Searching crystals of three elements for a given minimum direct gap

This entry searches 13 crystals of three elements for a minimum direct gap of 2.928 eV within 0.100 eV, calculating one candidate at a time by RPBE in VASP. Before these calculations I relaxed the crystal structures with a different method, r2SCAN. The table below gives the known mean atomic mass of all candidates.

```
candidate         mean atomic mass (u)
Na5AgTe3 (P-62m)                 67.29
La2Zr2O7 (Fd-3m)                 52.02
SnSiO4 (C222_1)                  35.13
ZrSi3O8 (P3)                     25.29
TaNbO5 (Pmn2_1)                  50.55
K3NbO8 (I-42m)                   28.18
GeSnO4 (I-4m2)                   42.56
AlBN2 (R3m)                      16.45
ZrTiO4 (Pmma)                    33.85
Mg4TeS3 (Pm)                     40.12
YNbO4 (Cmmm)                     40.97
ZnCdTe2 (Pmn2_1)                108.25
NaPO3 (R-3c)                     20.39
```

Among crystals of three elements, a higher mean atomic mass has mostly gone with a smaller minimum direct gap in earlier results. I let this guide which candidate to try.

For YNbO4, the first candidate, the result is 2.516 eV. The value falls short of the target. Next comes ZrTiO4, with a lower mean atomic mass of 33.85 u, and it gives 2.213 eV. Contrary to the rule of thumb, ZrTiO4 lands further from the target. The mean atomic mass evidently does not decide everything, and the search goes on. Since the result lies below the target, I choose a candidate with a lower mean atomic mass. It is NaPO3 (20.39 u), and the result is 4.026 eV. Drawing a straight line through the two latest results, I expect the target at a mean atomic mass of roughly 28.54 u. Among those left, K3NbO8, at 28.18 u, is nearest, and I obtain 3.008 eV. This is the crystal I was looking for.